This search looks for the biaxial strain in the (100) plane at which the minimum direct gap of Ti2N2O (Cmc2_1) comes to 2.583 eV, within 0.004 eV, using r2SCAN in GPAW. Our setup supports runs at -3, -2, -1 and 0 % only.

The first run, at -2 %, gives 2.567 eV. Too low, and with only one run the right direction is unclear, so we probe -1 %, which returns 2.538 eV.

A straight line through the last two runs reaches the target at about -2.6 %. The nearest available setting is -3 %, which gives 2.584 eV. That is within the tolerance, which ends the search after three runs.